Question: which pressure brings the volume per atom of TlSnF3 (cubic perovskite) to 18.734 Å³, within 0.080 Å³? Method: PBEsol in VASP. Runs are available only at 0, 1.5, 3 and 4.5 GPa.

At 1.5 GPa, the first result is 19.297 Å³. The last result was too high. The choice of the next setting follows from the fact that pressure lowers the volume per atom. That setting is 4.5 GPa. It yields 18.342 Å³. The last two points, joined by a straight line, meet the target at about 3.3 GPa. The closest setting on offer is 3 GPa. There the value is 18.776 Å³. The search ends here, after three runs. The result is within the tolerance.

The complete set of runs is tabulated here in sequence.

| pressure (GPa) | volume per atom (Å³) |
|---|---|
| 1.5 | 19.297 |
| 4.5 | 18.342 |
| 3 | 18.776 |